We want to find the biaxial strain in its plane at which Hf2SnSe3S3 (single layer) has an ionisation energy of 5.66 eV, allowing 0.03 eV either way. Each run is a calculation with PBE in VASP. Runs are available at -3, -1.5, 0, +1.5 and +3 % and at no other settings.

Starting at 0 %, the calculation returns 5.96 eV. Since the value is too high and one run gives no direction, we probe at -1.5 %. This gives 5.82 eV. From a linear estimate through the last two runs we get about -3.2 %, so we run at the nearest available setting, -3 %. It gives 5.67 eV. We are now close enough to the target of 5.66 eV, and the search is complete after three runs.